The question was at which shear strain between [001] and [110] the minimum direct gap of C (diamond) reached 5.7 eV, within 0.1 eV. We answered it with r2SCAN+D3(BJ)-ATM calculations in the unnamed code. Runs were possible only at 0, +1.12, +2.25 and +3.38 %.

The first run was at 0 %. It gave 5.9 eV. The first run had used the setting at one end of the range. Its result was too high. Only settings on one side were left. The next was +2.25 %. It gave 5.5 eV.

A straight line through the last two runs reached the target at about +1.1 %. The nearest available setting was +1.12 %. It gave 5.7 eV. This lay within the tolerance of the target, so we stopped.